**Finding the pressure that gives Fe2PBr (R-3m) a chosen density**

This section looks for the pressure that gives Fe2PBr (R-3m) a density of 6.788 g/cm³, allowing a tolerance of 0.030 g/cm³. The calculations were carried out with PBEsol in VASP. It should be said that runs could only be carried out at 0, 3, 6 and 9 GPa, and no intermediate settings were considered.

The first run, at 0 GPa, gives 6.404 g/cm³. It is known that pressure raises the density. As the result up to this point was too low, this pointed towards 3 GPa, which gave 6.563 g/cm³.

A linear estimate from the last two runs puts the target at roughly 7.2 GPa, so the next run was at 6 GPa, the closest setting available. It gives 6.708 g/cm³. The last two runs, joined by a straight line, point to about 7.7 GPa. At 9 GPa, the closest setting to that, the value is 6.842 g/cm³. No setting gave a result within the tolerance. The target of 6.788 g/cm³ lies between the results for 6 GPa and 9 GPa, which are neighbouring settings, but neither is close enough. The nearer of the two is 9 GPa, with 6.842 g/cm³, and a straight line between the two results reaches the target at about 7.8 GPa.